The candidates are 10 films that contain arsenic. The goal is a band gap of 1.5 eV, within 0.1 eV. Each candidate is calculated separately with r2SCAN in GPAW 26.7.0. Earlier calculations give the mean nearest-neighbour distance for every candidate. They are listed below.

```
candidate          crystal structure                    film  mean nearest-neighbour distance (Å)
In2AsN(100)                   Pmn2_1                   3.9 Å                               2.1807
BaRh2As2(101)                 I4/mmm                   7.7 Å                               2.5782
Ti2Rh2SbAs(110)                    –  8 Å, Sb at the surface                               2.4997
AlAs(110)                zinc blende                  18.1 Å                               2.4459
ZnSiAsP(010)                      Cc                  11.6 Å                               2.3001
NbAs2(100)                      C2/m                  12.2 Å                               2.6198
TaAsP(100)                      C2/m                  12.1 Å                               2.5461
AlGa2Sb2As(11-20)               P3m1                   4.2 Å                               2.5059
BAs(110)                 zinc blende                  11.8 Å                               2.0446
RuAs4(010)                    P2_1/c                   7.6 Å                               2.4224
```

Earlier results cover films that contain arsenic. They show that a larger mean nearest-neighbour distance mostly comes with a smaller band gap. The workflow uses this to pick candidates.

The search starts with TaAsP(100). The result is 0.0 eV.

The result lies below the target. The search moves to a smaller mean nearest-neighbour distance. The next candidate is In2AsN(100), with 2.1807 Å. It yields 1.8 eV.

Fitting a straight line to the last two results gives a mean nearest-neighbour distance of about 2.2416 Å. Of the candidates left, ZnSiAsP(010) is closest, with 2.3001 Å. It yields 1.0 eV.

The search ends without a match. The results so far and the search rule place the wanted mean nearest-neighbour distance between 2.1807 Å and 2.3001 Å. None of the untried candidates has a value in that range. The closest result was for In2AsN(100), with 1.8 eV.